### Finding the pressure that gives HfGeO3 (Amm2) a chosen lattice parameter b

Which pressure gives HfGeO3 (Amm2) a lattice parameter b of 5.7614 Å, within 0.0020 Å? To find out, we calculate the lattice parameter b with PBE in GPAW 26.7.0 at several settings. Only the settings 0, 3, 6 and 9 GPa are open to calculation, and no values in between can be tried.

Our first calculation is made at 3 GPa. It gives 5.7774 Å.

So far the value is too high. Physics gives a clear hint here: pressure usually shortens the lattice parameters. Following that hint, we move to 6 GPa and obtain 5.7616 Å.

This result lies within the tolerance, which completes the search.